Target maximum zone-centre phonon frequency without LO shift in crystals that contain lanthanum

Among 12 crystals that contain lanthanum, the target is a maximum zone-centre phonon frequency without LO shift of 656 cm⁻¹ to within 20 cm⁻¹. Calculations use SevenNet-0 in SevenNet 0.13.0 and treat one candidate at a time. Values of bulk modulus from earlier calculations are available for all candidates and are shown in the following table.

```
candidate    structure  bulk modulus (GPa)
La2ScFeO6        P-6m2                 138
La2Ti3MnO10      I-4m2                 131
LaYCr2O6        P4/mmm                 189
LaGa2BiO6        P-3m1                 144
La2ScGaO6        P-6m2                 141
CsLaGe2O6       P4/mmm                 143
La2LuY3O9         P3m1                 129
LaZrFe4Si4        C2/m                 155
LaYAl2O6         P-3m1                 157
La2SiGe           Amm2                  61
La6ZnInC2       P4/mmm                  51
SrLaCu10        P6/mmm                  91
```

The search draws on a trend seen earlier for crystals that contain lanthanum: a higher bulk modulus mostly comes with a higher maximum zone-centre phonon frequency without LO shift.

Candidate 1, SrLaCu10, yields 258 cm⁻¹. To bring the value up, LaYAl2O6 is chosen for its higher bulk modulus of 157 GPa. It yields 857 cm⁻¹. Linear estimate from the last two results: a bulk modulus of about 135 GPa. Nearest remaining candidate: La2ScFeO6 (138 GPa). Result: 675 cm⁻¹. The search therefore ends: this is the crystal sought.